We want to know at which pressure the lattice parameter a of Cs2Se (P6_3/mmc) comes to 6.009 Å, allowing a deviation of 0.008 Å. Calculations with PBE in VASP 6.6.1 give the answer. Keep in mind that the settings are fixed in advance. Only 0, 0.5, 1 and 2 GPa can be used.

A first calculation at 0 GPa yields 6.072 Å. We know that pressure usually shortens the lattice parameters. With the current value too high, this points to 1 GPa as the next setting, which gives 5.987 Å. Between 0 GPa and 1 GPa, the value passes the target. So the next run is at 0.5 GPa, and it yields 6.028 Å. No available setting meets the tolerance. The neighbouring settings 0.5 GPa and 1 GPa give results on either side of 6.009 Å, and of these 0.5 GPa comes closest with 6.028 Å. Interpolating linearly between them, the target would be reached at about 0.73 GPa.